I need the strain along [0001] under uniaxial stress at which Co3Rh (P-6m2) has a mean nearest-neighbour distance of 2.4502 Å, with a tolerance of 0.0009 Å. To find it I ran PBEsol calculations in VASP at several settings. I can run the calculation at -1, -0.5, 0, +0.5 and +1 % and at no other setting.

At +1 % the result is 2.4690 Å. It is known that stretching a crystal usually moves its atoms apart. The value I have is too high, so I stepped to 0 % on the appropriate side and obtained 2.4597 Å. From the last two runs, a linear estimate points to about −1.02 %, so I chose −1 % as the nearest available setting. It gives 2.4500 Å. That is within tolerance, so I stopped there.